### Looking for a crystal with a chosen electron affinity among films with (110) faces

Among 9 films with (110) faces, I searched for the one whose electron affinity is 0.81 eV, with a tolerance of 0.10 eV. I calculated the electron affinity for each candidate in turn using HSE06@PBE in GPAW 26.7.0. The crystal structures used here had already been relaxed with r2SCAN.

The following table shows the band gap of the candidates, as known from earlier calculations.

| candidate | crystal structure | film | band gap (eV) |
|---|---|---|---|
| Al2AsP(110) | Pmn2_1 | 10.2 Å | 2.44 |
| AlAs(110) | zinc blende | 12.0 Å | 1.70 |
| ZnS(110) | zinc blende | 15.4 Å | 3.48 |
| RbNaF2(110) | P4/mmm | 5.3 Å | 6.32 |
| Cd3SeS2(110) | Cmc2_1 | 18.8 Å | 2.14 |
| Cs2TlMoF6(110) | Fm-3m | 13.5 Å | 2.38 |
| ZrSiO4(110) | I4_1/amd | 7.0 Å | 6.19 |
| MgSe(110) | zinc blende | 6.3 Å | 3.51 |
| KCl(110) | rock salt | 13.3 Å | 5.64 |

For films with (110) faces, earlier results suggest that the electron affinity is mostly smaller when the band gap is larger. I used this rule to pick candidates. The first candidate I calculated was ZnS(110), and its electron affinity came out as 3.39 eV. Because the result was too high, I looked for a larger band gap and chose ZrSiO4(110) at 6.19 eV. I got 2.83 eV. To bring the result down, I went to RbNaF2(110), which has a larger band gap (6.32 eV). Its result was 0.83 eV. So this is the crystal I was searching for, and I stopped at this point.